Calculations with PBEsol in the unnamed code were used to determine at which pressure the change in volume per atom of CeIr5 (P6/mmm) comes to -3.5 %, within 0.2 %. Runs are available at 5, 10, 15 and 20 GPa and at no other settings, which means the setting in question can only be one of these.

Starting at 20 GPa, the calculation gives -6.3 %. The first run sat at one end of the available settings, and its value came out too low. That left settings on one side only, so the search moved to 15 GPa, which gave -4.9 %. From a straight line through the last two runs, the target should be reached at about 10.0 GPa. The next run is therefore made at 10 GPa, the nearest setting available, and gives -3.4 %. This satisfies the tolerance, and the search is complete.